**Crystals of four elements screened for a target band gap**

Among 13 crystals of four elements, the task is to find one with a band gap of 2.44 eV, within 0.20 eV. The band gap is calculated with PBE in CP2K, one candidate at a time. From earlier calculations, the mean nearest-neighbour distance is already known for each candidate. The values are as follows.

```
candidate   structure  mean nearest-neighbour distance (Å)
HfPd2PtGe2       P2/m                                2.671
LiTa2AgO6        Cmmm                                2.083
Zn3Cd2SeS4        R3m                                2.427
Sr2CaReS6        I4/m                                2.539
LaYTa2O8           Cm                                1.987
K2InAgCl6       Fm-3m                                2.803
LuSc2AlO6          R3                                2.005
Ga2InBAs4        P3m1                                2.375
ZrGe2SnO8        Cmmm                                1.969
HfSi2GeO8        Imm2                                1.819
TaCrCN            R3m                                2.096
K2MgZnF6        Fm-3m                                2.215
Cd3PbSe2S2         Pm                                2.631
```

In earlier results for crystals of four elements, the mean nearest-neighbour distance and the band gap mostly move in opposite directions, so that a larger mean nearest-neighbour distance tends to mean a smaller band gap. The candidates are picked with this in mind. A first calculation for ZrGe2SnO8 gives a band gap of 1.25 eV. This is too low, so the next candidate has a smaller mean nearest-neighbour distance: HfSi2GeO8, whose mean nearest-neighbour distance is 1.819 Å. It gives 2.34 eV. The result lies within the tolerance, which makes this the crystal the search set out to find.